The question is at which biaxial strain in the (001) plane the volume per atom of Y2Si2O7 (C2/m) reaches 13.3 Å³, within 0.1 Å³. We answer it with PBEsol calculations in Quantum ESPRESSO 7.5. Any run has to use one of -1.5, 0, +1.5 and +3 %. Settings in between are not available.

At -1.5 % the result is 12.8 Å³. The current value is too low, and stretching a crystal usually gives it more volume. So the next run uses 0 %. The result is 13.0 Å³.

Good direction, not there yet. Going further to +1.5 % gives 13.1 Å³. That step went the right way but not far enough, so we go on to +3 %. It gives 13.3 Å³. This is close enough to 13.3 Å³, within the tolerance. The search ends after four runs.